At which pressure does the lattice parameter c of ZrHf5N6 (P-6m2) come to 16.2059 Å, within 0.0100 Å? Calculations with r2SCAN in VASP are used to answer this. Runs can be performed at 0, 4, 8 and 16 GPa, and at no other setting.

Run 1 is made at 0 GPa and gives 16.2840 Å. It is known that pressure usually shortens the lattice parameters. As the value was too high, the search moved to 4 GPa, and the result was 16.2115 Å. The deviation from the target is within the tolerance. The search therefore ends.